## Finding the pressure that gives CaS (rock salt) a chosen minimum direct gap

At which pressure does the minimum direct gap of CaS (rock salt) reach 2.86 eV, to within 0.02 eV? We answer this with PBEsol calculations in the unnamed code. The set of possible settings is limited to -2, -1, 0, 0.3, 0.7, 1.5, 3, 5, 7.5 and 10 GPa.

Starting at 0 GPa, we get 3.00 eV. The value is above the target. Since one run gives no direction, we try 1.5 GPa next, which gives 2.96 eV. A straight line through the last two runs reaches the target at about 5.25 GPa. The nearest available setting is 5 GPa, which gives 2.85 eV. That is close enough to the target of 2.86 eV, and the search stops.